Calculations with rev-vdW-DF2 in VASP were used to determine the biaxial strain in the (0001) plane for which MoS2 (P6_3/mmc) reaches a volume per atom of 18.67 Å³, within 0.06 Å³. The available runs are restricted to -1.5, 0, +1.5 and +3 %, and intermediate settings were not computed.

The first run, at +1.5 %, gives 18.27 Å³. So far the result is too low. Because stretching a crystal usually gives it more volume, the search continued with +3 % and obtained 18.70 Å³. The target, 18.67 Å³, is thus reached within the tolerance after two runs, and the search ends.